## Matching a target effective hole mass within crystals that contain indium

The aim is to find, among 13 crystals that contain indium, a crystal with an effective hole mass of 0.50 mₑ, to within 0.03 mₑ. Each candidate is calculated in turn with HLE17 in VASP. All calculations start from structures relaxed with r2SCAN. The table below lists the minimum direct gap of every candidate, taken from earlier calculations.

```
candidate	structure	minimum direct gap (eV)
AlInAsP	P3m1	1.1
In2CuAuS4	I-4	0.6
Na2GaInS4	I-4	3.0
Li2GaInS4	I-4	3.3
AlGa2In2P5	R3m	1.3
Al3In2As3P2	R3m	1.2
K2GaInS4	I-4	2.9
YSc2In2N5	R-3m	1.7
Sc2AlIn2N5	R-3m	2.1
GaInAu2S4	I-4	0.5
TaInPt	half-Heusler	0.3
Sc2GaIn2N5	R-3m	2.0
AlIn2As2P	Cm	0.9
```

Among crystals that contain indium, a larger minimum direct gap has mostly gone with a larger effective hole mass in earlier results. This guides which candidate I try next.

My first run is for GaInAu2S4. The effective hole mass is 0.32 mₑ.

Since the value falls short, I move to a larger minimum direct gap and choose AlInAsP (1.1 eV). The result is 0.23 mₑ.

Contrary to the rule of thumb, the result for AlInAsP drifted away from the target. The minimum direct gap is not the only factor. Since the value falls short, I move to a larger minimum direct gap and choose YSc2In2N5 (1.7 eV). The result is 0.51 mₑ.

This is the crystal I was looking for, so the search ends here.